We want the volume per atom of Si3C (R3m) to come to 14.088 Å³, give or take 0.090 Å³, and we look for the pressure that does this. Each run is an r2SCAN calculation in the unnamed plane-wave code. Only 0, 5, 10 and 15 GPa can be chosen as settings for a run.

We begin with 0 GPa, which gives 14.703 Å³.

So far the result is too high. We know that pressure lowers the volume per atom, and this tells us which side to move to. The next setting is 5 GPa, and it gives 14.125 Å³. This matches the target of 14.088 Å³ within the tolerance, so the search stops after two runs.